## Determination of the biaxial strain in the (0001) plane that yields a target in-plane stress in WSe2 (P6_3/mmc)

This section determines the biaxial strain in the (0001) plane at which the in-plane stress of WSe2 (P6_3/mmc) equals 1.8 GPa to within 0.4 GPa, using PBE+D3(BJ) calculations in GPAW 26.7.0. The available runs are restricted to -1.6, -0.8, +0.8 and +1.6 %, and no intermediate settings can be computed.

The first run, at −1.6 %, gives −4.0 GPa.

The current value is too low. It is known that more stretching needs more tensile stress. The search therefore moves to −0.8 %, which yields −1.9 GPa.

A straight line through the last two runs reaches the target at about +0.61 %. The nearest available setting, +0.8 %, gives 1.8 GPa.

The target, 1.8 GPa, is thus reached within the tolerance after three runs.